Calculations with r2SCAN in GPAW were run to find the pressure that brings the density of Si5Sn2C (Cmm2) to 4.01 g/cm³, within 0.01 g/cm³. Calculations can only be run at 0, 1, 2, 3 and 4 GPa.

A first run at 0 GPa results in 3.96 g/cm³.

So far the value is too low. Since pressure raises the density, the next setting lies on the side that corrects this, and 2 GPa gives 4.05 g/cm³.

From a linear estimate through the last two runs, the target lies at about 1.1 GPa. The closest setting, 1 GPa, gives 4.01 g/cm³.

Since the result falls within the tolerance of the target, the search ends.